At what shear strain between [001] and [110] does the mean nearest-neighbour distance of GeO2 (rutile) reach 1.854 Å, within 0.001 Å? We answer this with HSE12s calculations in the unnamed plane-wave code. We can carry out calculations at 0, +1.5, +3 and +4.5 %, and at no other settings.

Starting at 0 %, we obtain 1.861 Å.
Starting from an extreme setting gave a value above the target. That leaves only the settings on one side, and +3 % comes next, at 1.851 Å.
A straight line through the last two runs reaches the target at about +2.1 %. The nearest available setting is +1.5 %, which gives 1.856 Å.
Neither +1.5 % nor +3 % gets within the tolerance of the target, although 1.854 Å lies between their results and the two settings are neighbours. The nearer is +1.5 %, giving 1.856 Å. Interpolating linearly gives about +2.1 %.